The aim is to identify, among 10 crystals of space group Pm-3m that contain nitrogen, a crystal with a transverse speed of sound of 3.77 km/s within 0.10 km/s, calculating the transverse speed of sound of one candidate after another with MACE-MPA-0 in MACE 0.3.16.

Already known for all of them, the mean atomic mass is shown in the following table.

```
candidate	mean atomic mass (u)
Ti4C3N	30.2
Cr3InN	57.0
Cr3GaN	47.9
Zr3HfN4	63.5
Y3InN	79.1
La3AlN	91.5
ZrHf3N4	85.3
Sc3InN4	38.2
ZrV3N4	37.5
Sc3AlN4	27.2
```

Within crystals of space group Pm-3m that contain nitrogen, previous results suggest that a higher mean atomic mass usually comes with a lower transverse speed of sound, so the mean atomic mass serves as a guide.

First to be calculated is Sc3AlN4, which comes out at 6.19 km/s.

That is too high, so a crystal with a higher mean atomic mass is chosen next: Zr3HfN4, whose mean atomic mass is 63.5 u. It gives 3.79 km/s.

This result lies within the tolerance, and the crystal is the one sought.